### Volume per atom of GaBP2 (P3m1) as a function of biaxial strain in the (0001) plane

At which biaxial strain in the (0001) plane does the volume per atom of GaBP2 (P3m1) come to 16.07 Å³, within 0.03 Å³? Calculations with SevenNet-0, performed in SevenNet, are used to answer this. Only the following settings can be evaluated: -1, 0, +1 and +2 %.

An initial run is made at 0 % and gives 15.63 Å³.

With the result too low, the next setting is chosen on the side indicated by physics: stretching a crystal usually gives it more volume. The run at +2 % returns 16.07 Å³.

The result is close enough to the target, and the search stops after two runs.